On the effective hole mass of crystals of three elements and the search for a target value

Among 13 crystals of three elements, we seek one with an effective hole mass of 1.06 mₑ within 0.04 mₑ. The effective hole mass is calculated for one candidate at a time with r2SCAN+D4 in the unnamed code.

The following table gives the minimum direct gap of the candidates, taken from previous calculations.

```
candidate  structure  minimum direct gap (eV)
GaAlSb2       Pmn2_1                     1.22
K4Br3Cl        Im-3m                     5.01
In3AsP2        I-4m2                     0.74
SrCa2O3         Immm                     3.41
Zn5SeS4          R3m                     2.20
Rb4Br3Cl       Im-3m                     5.04
Ga2BP3          Imm2                     1.42
H3SeC4        P2_1/c                     2.59
Ga3InSe4      P2_1/m                     1.23
GaAlAs2        P-4m2                     1.61
SrZn2O3         Immm                     2.57
In2SeS         P-6m2                     0.99
InCuSe2     P6_3/mmc                     0.80
```

As earlier results for crystals of three elements show, candidates whose minimum direct gap is larger usually have an effective hole mass that is larger as well. The search is steered by this trend.

The initial candidate, Zn5SeS4, returns an effective hole mass of 0.43 mₑ. With the result too low, SrCa2O3 is selected for its larger minimum direct gap (3.41 eV). Its calculated value is 1.24 mₑ. The result being too high, the search proceeds to H3SeC4, whose minimum direct gap of 2.59 eV is smaller. It returns 2.39 mₑ. The result for H3SeC4 moved away from the target, contrary to the rule of thumb, indicating that the minimum direct gap is not the only factor. The search continues. With the result too high, SrZn2O3 is selected for its smaller minimum direct gap (2.57 eV). Its calculated value is 1.04 mₑ. Its result meets the target of 1.06 mₑ, so this is the crystal that was looked for.